### How the biaxial strain in the (001) plane sets the volume per atom of CdGeH2O4 (Pm)

The task: find the biaxial strain in the (001) plane at which CdGeH2O4 (Pm) has a volume per atom of 8.606 Å³, give or take 0.020 Å³. Calculations with PBEsol, run in VASP, will answer it. In this tutorial, the only settings we can run are -3, -2, -1 and 0 %.

At 0 %, the first run comes out at 8.928 Å³.

So far the value is too high. Since stretching a crystal usually gives it more volume, the next setting should lie on the side this points to, so we try -2 %. It gives 8.710 Å³.

Using a straight line through the two latest results, the estimate is about -3.0 %. The closest setting we can use is -3 %, and it yields 8.601 Å³.

This result is close enough to the target of 8.606 Å³, and the search stops here after three runs.